Using VASP 6.6.1 with PBE+D3(BJ), we look for the strain along [11-20] under uniaxial stress at which the volume per atom of Mo2TeSe3 (P3m1) comes to 21.048 Å³, to within 0.030 Å³. Sampling is restricted to -2.4, -1.2, 0, +1.2 and +2.4 %, with nothing in between.

A first calculation at 0 % returns 20.764 Å³. The value so far is too low. Since stretching a crystal usually gives it more volume, the next run moves to +2.4 %, which gives 21.065 Å³. This falls within the tolerance, so the search for 21.048 Å³ ends with two runs.